### Locating a crystal with a set effective electron mass among crystals that contain zirconium

Among 10 crystals that contain zirconium, one with an effective electron mass of 0.60 mₑ (tolerance 0.01 mₑ) is sought. Candidates are calculated one by one using PW91 in SIESTA 5.4.2. The geometries were taken from a previous relaxation with PBEsol. The candidates and their band gaps, as obtained in earlier calculations, are listed here.

```
candidate   structure  band gap (eV)
BaZrGa2O6      P4/mmm           1.58
ZrSi2GeO8          C2           4.44
Lu2Zr2O7        Fd-3m           2.25
Zr2HfSnO8         I-4           3.76
Sr2ZrHfO6        I4/m           3.88
ZrSiSn2O8        P3m1           2.76
Ba3ZrTi2O9       Pmm2           2.15
Mg2ZrGeO6        Pmm2           2.52
Zr2HfSiO8       P-4m2           1.76
ZrSnPb2O6      P4/mmm           2.36
```

In earlier results for crystals that contain zirconium, band gaps and effective electron masses mostly moved in the same direction: a larger band gap, a larger effective electron mass. This trend guides the selection here. Zr2HfSnO8 is calculated first and gives 0.97 mₑ. This is too high, so a crystal with a smaller band gap is next: Ba3ZrTi2O9, with 2.15 eV. It gives 0.69 mₑ. By a linear estimate the target corresponds to a band gap of about 1.63 eV. The nearest remaining candidate, BaZrGa2O6 (1.58 eV), gives 0.60 mₑ. This is the crystal that was looked for, and the search ends.